Finding the right strain along [0001] under uniaxial stress for the volume per atom of TiReSi (P-62m)

Our aim was to tune the strain along [0001] under uniaxial stress until the volume per atom of TiReSi (P-62m) came within 0.006 Å³ of 14.571 Å³. All runs were done in SevenNet 0.13.0 with SevenNet-l3i5. The calculations could be done at 0, +1, +2 and +3 % only.

The run at 0 % comes out at 14.488 Å³. So far the value is too low. We know that stretching a crystal usually gives it more volume, so the next step was +1 %, which gave 14.533 Å³. Drawing a straight line through the last two results puts the target near +1.8 %, so we ran the closest available setting, +2 %, and got 14.572 Å³. That lies within the tolerance of the target, so no more runs are needed.